We search for the strain along [111] under uniaxial stress that brings the mean nearest-neighbour distance of EuTe (rock salt) to 3.194 Å, allowing 0.001 Å, using PBEsol in VASP. Runs are possible only at -2, -1, 0, +1 and +2 %, so the answer is limited to these settings.

We start at +1 % and obtain 3.190 Å.

The value so far is too low. Since stretching a crystal usually moves its atoms apart, the next run moves to +2 %. It gives 3.194 Å.

This is within the tolerance, so the search stops here.